The task is to find the share of Ca replaced by Cd at which CaCN2 (R-3m) has an electronic permittivity of 3.76, to within 0.06. The calculations use PBEsol in VASP 6.6.1. Only the following settings are available for runs: 0, 33.3, 66.7 and 100 %.

Starting at 100 %, we find 4.56.

The result at the extreme setting exceeds the target, which leaves settings on a single side. Of these, 66.7 % is the next to run, and it returns 4.18.

The linear estimate from the last two runs is about 30 %. The nearest setting we can use is 33.3 %, and it yields 3.79.

That is within the tolerance, and the search is complete.